This section concerns the share of S replaced by Se needed for the lattice parameter b of TaSnS4 (single layer) to reach 6.69 Å, within a tolerance of 0.01 Å. I ran PET-MAD-S 1.6 calculations in UPET 0.3.1 at successive settings. Calculations can be carried out only at the following settings: 0, 25, 62.5, 87.5 and 100 %.

The first run, at 0 %, gave 6.50 Å.

My first run, at an end of the range of settings, fell short of the target. With every remaining setting on one side of it, I continued with 62.5 % and obtained 6.69 Å.

This lies within the tolerance around the target of 6.69 Å, so I ended the search after two runs.